The aim is to find the pressure at which Si2SnCO8 (C2) has a band gap of 5.535 eV, to within 0.003 eV. Calculations were carried out with PBE0@PBE in GPAW. The geometries were taken from an earlier relaxation performed with PBE. The setting may take the values 0, 2, 4 and 6 GPa and no others.

A first calculation at 4 GPa gives a value of 5.574 eV. As the value exceeds the target and the direction is not yet known, the next run is placed at 6 GPa. It gives 5.628 eV. From a linear estimate based on the last two runs, about 2.6 GPa is expected to give the target. The calculation is therefore run at 2 GPa and returns 5.542 eV. Moving in the same direction, the search continues at 0 GPa, as the previous step fell short. The result is 5.535 eV. The tolerance is satisfied with this run, which concludes the search after four runs.

The runs described above are listed below in the order in which they were carried out.

| pressure (GPa) | band gap (eV) |
|---|---|
| 4 | 5.574 |
| 6 | 5.628 |
| 2 | 5.542 |
| 0 | 5.535 |